### Matching a wanted elastic constant C12 across crystals of space group R-3m

Which of 11 crystals of space group R-3m reaches an elastic constant C12 of 39.12 GPa, within 3.00 GPa? To answer this, the elastic constant C12 is computed with PET-OMAD-S in UPET for one candidate at a time.

For each candidate, the mean nearest-neighbour distance is known from previous calculations. The values are as follows.

```
candidate   mean nearest-neighbour distance (Å)
Bi4Te3                                    3.095
Ba2SbCl                                   3.374
GaCuO2                                    1.879
Y2Sc3N5                                   2.296
AgInTe2                                   2.947
Sc8AlInN10                                2.214
MgGeO2                                    2.189
Al2PN                                     2.217
Ba2PCl                                    3.196
Ba2AsCl                                   3.246
GaAlSb2                                   2.843
```

The choice is guided by earlier results for crystals of space group R-3m, where the elastic constant C12 is mostly lower when the mean nearest-neighbour distance is larger.

1. The first calculation, for Bi4Te3, yields 19.95 GPa.
2. With the last result too low, AgInTe2 is chosen next for its smaller mean nearest-neighbour distance of 2.947 Å. Its calculation gives 38.04 GPa.

This crystal is therefore the one the search was looking for, and the search ends after two runs.